To locate the share of Ga replaced by Tl that brings the lattice parameter c of AlGa (R-3m) to 15.12 Å (tolerance 0.06 Å), we carried out a series of MACE-MPA-0 calculations with MACE 0.3.16. Calculations are available only at the following settings: 0, 25, 50 and 100 %.

We began at 100 %, which yields 15.33 Å. The first run used the extreme setting and returned a value that was too high. This left settings on a single side of it, of which 25 % was tried next. The result was 14.47 Å. Since the target falls between the values obtained at 25 % and 100 %, we chose 50 %, which lies between them. This yields 15.09 Å. With 15.09 Å at 50 %, the target of 15.12 Å is reached after three runs. By interpolation, the setting that would give exactly 15.12 Å is estimated at about 56.2 %.